### Selecting from crystals of space group Cc by band gap

Using GLLB-SC in GPAW, the band gap is calculated for candidates from 14 crystals of space group Cc in turn until one lies within 0.20 eV of 2.34 eV. The calculations use geometries relaxed earlier with PBEsol.

The candidates and their known mean atomic mass are as follows.

```
candidate	mean atomic mass (u)
MgSiS3	29.7
ZnSiS3	37.9
Ga2SeS2	56.5
SiO2	20.0
SiSe2	62.0
Cd4Te3Se	113.9
Si3Ge3N8	29.6
Cu2GeS3	49.3
Ga3As2P	65.0
BaTeSe	114.6
HfSi2N4	41.5
BaSeS	82.8
Hf2SiN4	63.0
Ga3P2N	47.5
```

The candidates are crystals of space group Cc. For such crystals of space group Cc, earlier results link a higher mean atomic mass with a smaller band gap in most cases. The choice relies on this link.

The search starts with SiO2, which gives 9.99 eV.

The value exceeds the target, so the search moves to a higher mean atomic mass. Cd4Te3Se, at 113.9 u, gives 1.27 eV.

The result is too low, so the next candidate has a lower mean atomic mass: BaSeS, at 82.8 u. It gives 2.04 eV.

Joining the two most recent results by a straight line indicates a mean atomic mass of about 70.7 u. Among those left, Ga3As2P (65.0 u) lies nearest and gives 1.65 eV.

Against the trend, Ga3As2P moves the result away from the target. The search continues, with mean atomic mass treated as a guide rather than a rule. Since the value is below the target, a crystal with a lower mean atomic mass is chosen next. This is Ga2SeS2 (56.5 u), which gives 2.27 eV.

This is within the tolerance. The search ends after five runs with this crystal.